## Biaxial strain in the (0001) plane as a means of setting the minimum direct gap of HfSnO4 (P-3m1)

For HfSnO4 (P-3m1), we seek the biaxial strain in the (0001) plane that yields a minimum direct gap of 4.78 eV to within 0.05 eV, by means of GLLB-SC calculations in GPAW. The geometries used here were obtained from earlier relaxations with PBE+D3(BJ). No settings other than -2, -1, 0, +1 and +2 % were included in the calculations.

The search begins at 0 %, where the value is 4.51 eV. The value so far is below the target. To establish the direction of change, a second run is made at −1 %, returning 4.75 eV. The target is reproduced within the tolerance, and the search terminates at this point.